**The strain along [001] under uniaxial stress at which SiO2 (Fd-3m) reaches a given minimum direct gap**

To find the strain along [001] under uniaxial stress at which SiO2 (Fd-3m) has a minimum direct gap of 7.167 eV (within 0.004 eV), calculations were run with HSE06@PBE using GPAW 26.7.0. The crystal structures had been relaxed with r2SCAN before these calculations were made. Within this data set, results can only be looked up at 0, +1.2, +2.4 and +3.6 %.

The first setting tried is 0 %, and the result is 7.218 eV. The first run used a setting at one end of the available range, and its value came out too high. Only settings on one side of it remain, so the next run uses +2.4 %. It gives 7.169 eV. This meets the target of 7.167 eV within the tolerance. The search took two runs in total.